Among 10 films that contain gallium, we searched for one with a minimum direct gap of 1.906 eV to within 0.040 eV. Each candidate was calculated in turn with PBEsol as implemented in GPAW 26.7.0.

The table below lists the mean nearest-neighbour distance of each candidate, taken from earlier calculations.

```
candidate        crystal structure    film  mean nearest-neighbour distance (Å)
AlGaInAs3(010)                Imm2   6.2 Å                                2.498
GaInAs2(11-20)                 R3m   8.3 Å                                2.496
Ga3AlAs4(11-20)               P3m1   6.0 Å                                2.444
GaAs(11-20)               wurtzite   8.0 Å                                2.437
Ga2InAs3(100)                 Imm2  10.2 Å                                2.481
AlGa2As3(100)                 Imm2   4.0 Å                                2.407
GaInTl2Se4(110)               P2/m  17.0 Å                                2.639
Li2Ga2Se3S(010)                 Cm   5.9 Å                                2.345
Ga2SeS2(010)                    Cc   6.6 Å                                2.295
Ga2SeS(100)                 Pmn2_1   3.7 Å                                2.362
```

Among films that contain gallium, a larger mean nearest-neighbour distance mostly goes with a smaller minimum direct gap, according to earlier results. We use this to guide the search.

For the first candidate, GaInTl2Se4(110), the minimum direct gap came out as 0.240 eV.

With the result below the target, we turned to Li2Ga2Se3S(010), whose mean nearest-neighbour distance of 2.345 Å is smaller. It yielded 1.530 eV.

To raise the result, the next candidate needed a smaller mean nearest-neighbour distance. Ga2SeS2(010), with 2.295 Å, gave 1.920 eV.

It is therefore the crystal that was looked for. The search required three runs.